### Finding the pressure at which InN (zinc blende) reaches a target volume per atom

At which pressure does the volume per atom of InN (zinc blende) reach 15.52 Å³, within 0.07 Å³? We answer this with PBE calculations in the unnamed plane-wave code. Only a fixed set of settings can be used. These are -2, -1, 0, 0.3, 0.7, 1.5, 3, 5, 7.5 and 10 GPa.

We begin with 0 GPa and obtain 16.09 Å³. So far the result is too high. Because pressure lowers the volume per atom, the next setting is 3 GPa. It gives 15.72 Å³. A straight line through the last two runs reaches the target at about 4.62 GPa. The nearest available setting is 5 GPa. It gives 15.49 Å³. That is within the tolerance, so the search stops here.

The table below lists all runs in the order they were made.

| pressure (GPa) | volume per atom (Å³) |
|---|---|
| 0 | 16.09 |
| 3 | 15.72 |
| 5 | 15.49 |